# Finding the biaxial strain in the (0001) plane that gives GaN (wurtzite) a chosen mean nearest-neighbour distance

The question here is at which biaxial strain in the (0001) plane the mean nearest-neighbour distance of GaN (wurtzite) reaches 1.977 Å, within 0.001 Å. We answer it with calculations using PET-OMat-S in UPET. Results can be looked up for the settings 0, +0.8, +1.6 and +2.4 %, but not for any intermediate setting.

The search begins with a run at +1.6 %. The result is 1.979 Å.

The value so far is too high. Since stretching a crystal usually moves its atoms apart, the next run moves to +0.8 %, which gives 1.977 Å.

That is close enough to the target of 1.977 Å, and the search ends after two runs.